**Searching germanium-doped crystals that contain silicon for a target substitution energy**

There are 9 germanium-doped crystals that contain silicon to choose from. We want one with a substitution energy of 1.14 eV, give or take 0.10 eV. Each candidate is calculated in turn with PBEsol in Quantum ESPRESSO 7.5.

For each candidate, the change in volume per atom comes from earlier calculations. They are listed here.

| candidate | crystal structure | defect | change in volume (%) |
|---|---|---|---|
| Li2SiO3 | Cmc2_1 | Ge-doped, cell of 36 atoms | 1.3 |
| SiC | P6_3mc | Ge-doped, cell of 32 atoms | 0.9 |
| ZnCuAgSiTe4 | I-4 | Ge-doped, cell of 32 atoms | 0.6 |
| CaSiSnO5 | C2/c | Ge-doped, cell of 32 atoms | 1.2 |
| Ti5Si3 | P6_3/mcm | Ge-doped, cell of 32 atoms | 0.3 |
| Ti3IrSi4 | Pm | Ge-doped, cell of 32 atoms | 0.5 |
| SiB3 | Imma | Ge-doped, cell of 32 atoms | 3.2 |
| Ta6Ni16Si7 | Fm-3m | Ge-doped, cell of 29 atoms | 0.8 |
| Ni2SiO4 | spinel | Ge-doped, cell of 28 atoms | 1.7 |

Earlier results give a useful hint, at least for germanium-doped crystals that contain silicon. The changes in volume per atom and substitution energies mostly move together. So a candidate with a larger change in volume per atom likely has a higher substitution energy. For Ge-doped Ti3IrSi4, the first candidate, the substitution energy is 0.47 eV. Too low. Ge-doped Ta6Ni16Si7 has a larger change in volume per atom, namely 0.8 %, so it comes next. It gives 1.18 eV. The result is within the tolerance of the target value. This crystal is the answer.